The aim is to find the biaxial strain in the (001) plane at which the band gap of SnO2 (rutile) reaches 0.916 eV, within 0.007 eV. This is determined by calculations with PBE in GPAW 26.7.0. Prior to these calculations, the structures had been relaxed using PBEsol. Runs can be carried out at -1.5, -1, -0.5 and 0 % and at no other settings.

The search was started at 0 %, where a value of 0.774 eV was obtained. A value that was too low was obtained with the first run, which used an extreme setting. Settings on one side only are left to be tried. −1 % was run next and yielded 0.864 eV.

A linear estimate from the last two results places the target near −1.58 %. The closest available setting is −1.5 %, which gave 0.911 eV. This is within the tolerance of the target, and the search was ended after three runs.